The question here is which of 12 crystals that contain sodium has a minimum direct gap of 2.075 eV, within 0.300 eV. We calculate the minimum direct gap one candidate at a time with r2SCAN+D3(BJ) in GPAW. We took the structures as relaxed with PBEsol and did not relax them again. Here is the mean atomic mass of each candidate, known before the search starts.

| candidate | structure | mean atomic mass (u) |
|---|---|---|
| NaBF4 | Cmcm | 18 |
| NaCu3O2 | R-3m | 41 |
| NaCaSb | P4/nmm | 62 |
| NaBBr4 | Cmcm | 59 |
| NaBH4 | Cmcm | 6 |
| NaLiTe2 | P6_3/mmc | 71 |
| NaBCl4 | Cmcm | 29 |
| NaInTe2 | R-3m | 98 |
| Na6BiP | P-6m2 | 47 |
| NaMgSb | P4/nmm | 56 |
| Na2CuBr3 | P-3m1 | 58 |
| NaP3 | R-3m | 29 |

For crystals that contain sodium, earlier results suggest that a higher mean atomic mass mostly goes with a smaller minimum direct gap. That tells us which candidate to try.

We begin with NaLiTe2. The calculation gives 0.427 eV. With the value below the target, Na2CuBr3 is tried next for its lower mean atomic mass of 58 u. The result is 2.010 eV. This is the crystal we were looking for, so the search ends here.